**Search among crystals that contain sulfur for a crystal with a given mean nearest-neighbour distance**

Calculations with LDA in GPAW 26.7.0 were run on one candidate at a time to find which of 16 crystals that contain sulfur had a mean nearest-neighbour distance of 2.93 Å, within 0.03 Å.

Each candidate is listed below with its mean atomic mass, which was known before the search.

| candidate | structure | mean atomic mass (u) |
|---|---|---|
| NiAsS | P2_13 | 55.23 |
| BaAgSF | P4/nmm | 74.06 |
| SnS | zinc blende | 75.38 |
| NbWS4 | P-6m2 | 67.50 |
| Si3GeSe4S4 | P1 | 50.08 |
| WMoS4 | Pm | 68.01 |
| NaMoS3 | cubic perovskite | 43.02 |
| CrMoS4 | P-6m2 | 46.03 |
| TiSO | P2_13 | 31.98 |
| Al3CuAs2S2 | P-4m2 | 44.81 |
| HfS2 | fluorite | 80.87 |
| ZrTiS4 | P-3m1 | 44.56 |
| CdSn2Se2S | P3m1 | 89.97 |
| Sn3TeSeS | P3m1 | 99.13 |
| CuS | rock salt | 47.80 |
| IrPS | Pmn2_1 | 85.08 |

In earlier results for crystals that contain sulfur, a larger mean nearest-neighbour distance was mostly found where the mean atomic mass was higher. This trend guided the search.

ZrTiS4 was calculated first and gave 2.46 Å. Being too low, the value called for a crystal with a higher mean atomic mass. IrPS, at 85.08 u, was chosen and gave 2.23 Å. The result for IrPS did not follow the rule of thumb and moved away from the target. Mean atomic mass was evidently not all that mattered, and further candidates were calculated. Since the last result fell short of the target, Sn3TeSeS was tried next, as its mean atomic mass of 99.13 u was higher. It gave 2.93 Å. This crystal was within the tolerance of the target, and the search ended after three runs.